## Adjusting the biaxial strain in the (100) plane to reach a set strain normal to the plane in GeSnO4 (P2_1/c)

To establish the biaxial strain in the (100) plane that gives GeSnO4 (P2_1/c) a strain normal to the plane of 0.748 % (tolerance 0.100 %), a series of PET-OMat-S calculations was performed with UPET. Runs are available at -1.5, -0.75, +0.75 and +1.5 % and at no other settings.

At +1.5 %, the initial run gave a value of -0.981 %. The next setting, +0.75 %, was selected on physical grounds: the value so far was too low, and a crystal that is stretched in a plane usually gets thinner across it. This run gave -0.503 %. A straight line through the last two points reaches the target at about -1.21 %. The nearest available setting is -1.5 %, which gave 1.055 %. From a linear estimate through the last two runs, the target should be reached at roughly -1.06 %. At -0.75 %, the closest accessible setting, the value was 0.513 %. Although the target of 0.748 % is bracketed by the results for -1.5 % and -0.75 %, two neighbouring settings, neither lies within the tolerance, so the search stops without a match. The closest result is 0.513 %, obtained with -0.75 %. Interpolating linearly, the target would be reached at roughly -1.08 %.